Using PBEsol in VASP 6.6.1, the effective electron mass was calculated for one candidate at a time, to find which of 10 crystals of space group Cmm2 reaches 1.02 mₑ, within 0.02 mₑ.

The band gap of each candidate is known from earlier calculations and listed below.

```
candidate    band gap (eV)
Mg5Cd3S8             2.231
Ti2SnPb3O9           2.183
Cs4SnTe2S2           1.535
Zr2GeSnO8            2.492
Sc3Al3Ga2N8          2.591
CaCdB4H16            4.822
HfGe2SnO8            1.789
Hf2SiSnO8            2.869
NbCu3S2O2            1.208
Sc3In5N8             0.921
```

Earlier results for crystals of space group Cmm2 show that those with a larger band gap mostly have a larger effective electron mass. This guides the choice of the next candidate.

First in line is Zr2GeSnO8. Its effective electron mass is 0.63 mₑ. That is too low, so a crystal with a larger band gap comes next: CaCdB4H16, with a band gap of 4.822 eV. It gives 1.02 mₑ. The search is finished: this is the crystal that was sought, found after two runs.